Our target is an electron–phonon coupling constant of 0.580, with a tolerance of 0.020. The candidates are 8 crystals that contain nitrogen. We compute their electron–phonon coupling constants one by one with r2SCAN in the unnamed plane-wave code. Before starting, we collect the Drude plasma energy of each candidate. These results come from earlier calculations and appear in the table below.

| candidate | structure | Drude plasma energy (eV) |
|---|---|---|
| TaNbN2 | P-3m1 | 4.517 |
| Ta2NbN3 | P-62m | 3.175 |
| VW2CN2 | Amm2 | 4.345 |
| V3CN2 | Amm2 | 3.282 |
| Zr2CN | P4/mmm | 6.177 |
| Ta2WCN2 | Pm | 3.282 |
| TiW2N3 | P-6m2 | 4.172 |
| ZrNbCN | R3m | 6.299 |

For crystals that contain nitrogen, earlier results link the Drude plasma energy to the electron–phonon coupling constant. A higher Drude plasma energy mostly comes with a larger electron–phonon coupling constant. The search follows this trend.

We start with Ta2NbN3. The calculation gives 0.126.

This is too low. So we choose a crystal with a higher Drude plasma energy: Zr2CN, with 6.177 eV. It gives 0.496.

That value is too low. A higher Drude plasma energy should help, so we try ZrNbCN (6.299 eV). The result is 0.940.

The results so far, together with the rule that guided the search, place the wanted crystal at a Drude plasma energy between 6.177 eV and 6.299 eV. None of the untried candidates has a Drude plasma energy in that range. The closest result was that of Zr2CN, at 0.496. The search therefore ends here without a match.